Crystals of space group P2_1: selection by formation energy

For 8 crystals of space group P2_1, the question is which one reaches a formation energy of -0.585 eV/atom within 0.020 eV/atom. One candidate after another is calculated with SevenNet-l3i5, using SevenNet. Values of the mean nearest-neighbour distance, taken from earlier calculations, are shown for every candidate in the table.

```
candidate  mean nearest-neighbour distance (Å)
Ru2SiGe                                 2.4186
MnFeGe2                                 2.4011
FeCoGe2                                 2.3502
FeCoSn2                                 2.6376
GaCo2As                                 2.3502
MgZnSi2P4                               2.3075
LuNbO4                                  2.0387
Ni2SbPS2                                2.2740
```

Guided by earlier results for crystals of space group P2_1, in which a larger mean nearest-neighbour distance mostly came with a higher formation energy, the search picks its candidates accordingly. The first candidate is MnFeGe2, with a calculated formation energy of -0.161 eV/atom. This is too high, so a crystal with a smaller mean nearest-neighbour distance comes next: FeCoGe2, whose mean nearest-neighbour distance is 2.3502 Å. It gives -0.184 eV/atom. Since the result exceeds the target, the next candidate is Ni2SbPS2, with a smaller mean nearest-neighbour distance of 2.2740 Å. Its result is -0.332 eV/atom. Because the last result is too high, LuNbO4 is chosen next for its smaller mean nearest-neighbour distance, 2.0387 Å. It yields -3.052 eV/atom. The search ended without a match. Based on the results gathered and the rule that guided the search, the wanted crystal was expected to have a mean nearest-neighbour distance between 2.0387 Å and 2.2740 Å, yet none of the untried candidates fell within that range. The closest result was that of Ni2SbPS2, at -0.332 eV/atom.